PBEsol calculations in VASP 6.6.1 locate the strain along [001] under uniaxial stress that gives NbAl2Ru3 (Cmmm) a density of 8.844 g/cm³, within 0.009 g/cm³. The available runs cover 0, +1.2, +2.4 and +3.6 % and no settings in between.

The search begins at 0 %, which gives 8.916 g/cm³.

The current result is too high, and stretching a crystal usually lowers its density. The search therefore tries +2.4 % next and obtains 8.826 g/cm³.

The runs at 0 % and +2.4 % enclose the target. A run at +1.2 %, between the two, yields 8.870 g/cm³.

No setting meets the tolerance. The target of 8.844 g/cm³ lies between the results for the neighbouring settings +1.2 % and +2.4 %, but neither result comes close enough. The nearer one is +2.4 %, with 8.826 g/cm³, and a straight line between the two results reaches the target at about +1.9 %.

For reference, the table lists each run described above in order of execution.

```
strain (%)  density (g/cm³)
0                     8.916
2.4                   8.826
1.2                   8.870
```